# Biaxial strain in the (0001) plane as a route to a target minimum direct gap in Se (P3_221)

The question here is the biaxial strain in the (0001) plane at which Se (P3_221) attains a minimum direct gap of 0.376 eV, within 0.010 eV, and it is answered by calculations with LDA in Elk. Before these calculations, the structures were relaxed with another method, PBE+D3(BJ). Runs could be performed at -1, -0.5, 0, +0.5 and +1 % and at no other settings.

To begin with, a run at 0 % gives 0.423 eV. Since the value is too high and a single run gives no direction, a second one follows at +1 %, yielding 0.518 eV.

The last two runs, joined by a straight line, point to about -0.49 %. The closest available setting, -0.5 %, gives 0.374 eV. The result falls within the tolerance, which concluded the search.

The runs described above are collected in the table below, in the order in which they were carried out.

| strain (%) | minimum direct gap (eV) |
|---|---|
| 0 | 0.423 |
| 1 | 0.518 |
| -0.5 | 0.374 |